Among 9 crystals that contain boron, we want one whose maximum zone-centre phonon frequency without LO shift is 720.7 cm⁻¹, within 9.0 cm⁻¹. The maximum zone-centre phonon frequency without LO shift comes from r2SCAN calculations in the unnamed code, one crystal at a time. Earlier calculations give the volume per atom of each candidate. The table lists them.

```
candidate  structure  volume per atom (Å³)
TiB2          P6/mmm                  8.51
HfVB2         P4/mmm                 11.89
LiAgB2Te4        I-4                 23.87
Zr2BC          P-3m1                 13.85
LaRh3B         Pm-3m                 15.44
Ga3B2P5          R3m                 16.73
AlBP2          P-4m2                 15.89
ScB2          P6/mmm                 10.05
AlCu2BS4         I-4                 16.15
```

For crystals that contain boron, earlier results show that a larger volume per atom mostly goes with a lower maximum zone-centre phonon frequency without LO shift. We use this to pick the next candidate.

The first candidate is AlCu2BS4. The calculation gives 603.9 cm⁻¹. The result is too low. Next comes a crystal with a smaller volume per atom. We take HfVB2 (11.89 Å³) and get 725.0 cm⁻¹. HfVB2 meets the target with 725.0 cm⁻¹. We needed two runs in total.